# A wanted volume per atom for Ga3AlAs4 (R3m) by adjusting the strain along [1-100] under uniaxial stress

Calculations with GFN1-xTB in tblite 0.8.0 are used to find the strain along [1-100] under uniaxial stress at which the volume per atom of Ga3AlAs4 (R3m) equals 23.93 Å³ within 0.03 Å³. Runs are restricted to 0, +1.5, +3 and +4.5 %, and the search is confined to these settings.

The search begins at 0 %, with a result of 23.43 Å³. It is known that stretching a crystal usually gives it more volume. Because the current value is too low, the next run used +3 % and obtained 23.76 Å³. By a straight line through the last two runs, the target lies at about +4.5 %. Taking the nearest setting, +4.5 %, the result is 23.94 Å³. This is within the tolerance. The search is complete after three runs.